Which biaxial strain in the (001) plane gives Pt5Rh3 (I4/mmm) a density of 17.66 g/cm³, within 0.01 g/cm³? We find out by calculation with PET-OMat-S in UPET 0.3.1. Only the settings -0.5, 0, +0.5 and +1 % are open to us.

The first run, at 0 %, gives 17.76 g/cm³. So far the value is too high. We know that stretching a crystal usually lowers its density. The search therefore moves to +0.5 %. The result is 17.70 g/cm³. Draw a straight line through the last two results. It meets the target near +0.83 %. We run the nearest setting, +1 %, and get 17.64 g/cm³. No available setting meets the target of 17.66 g/cm³. The neighbours +0.5 % and +1 % bracket it. Both results miss by more than the tolerance. The nearer one is +1 %, at 17.64 g/cm³. Between the two, a straight line crosses the target near +0.83 %.